### Searching crystals that contain cadmium for a chosen band gap

We look for a band gap of 2.094 eV, within 0.050 eV, among 11 crystals that contain cadmium. Each candidate is calculated separately. The method is HSE06@PBE, the program GPAW. Before these calculations, all structures had been relaxed with PBEsol.

The table gives the known mean atomic mass of each candidate.

| candidate | structure | mean atomic mass (u) |
|---|---|---|
| Ba2CdHgO4 | Pmn2_1 | 81.5 |
| Zn2Cd4Te3Se3 | Cm | 100.0 |
| Cd4HgSe5 | Cm | 104.5 |
| MgCd5O6 | P31m | 56.9 |
| ZnCd3S4 | P-43m | 66.4 |
| NaLaZn3CdP4 | Pm | 59.4 |
| CdHgSnSe2S2 | C2 | 93.4 |
| MgZn2CdO4 | Amm2 | 41.4 |
| Cd6TeSe4S | Cm | 95.8 |
| Cd2SiO4 | Imma | 45.3 |
| Mg3CdO4 | Amm2 | 31.2 |

Among crystals that contain cadmium, a higher mean atomic mass mostly goes with a smaller band gap. Earlier results show this. It guides our choice. The first candidate is Zn2Cd4Te3Se3. Its band gap comes out as 1.062 eV. This lies below the target. So we move to a lower mean atomic mass. NaLaZn3CdP4 has 59.4 u and gives 1.151 eV. The result is too low. A crystal with a lower mean atomic mass should help. We choose Mg3CdO4, at 31.2 u, and get 3.229 eV. A linear estimate through the two most recent results gives a mean atomic mass of about 46.6 u. Of the candidates still available, Cd2SiO4 lies nearest at 45.3 u, and its result is 2.119 eV. The result is close enough to 2.094 eV, and the search stops here.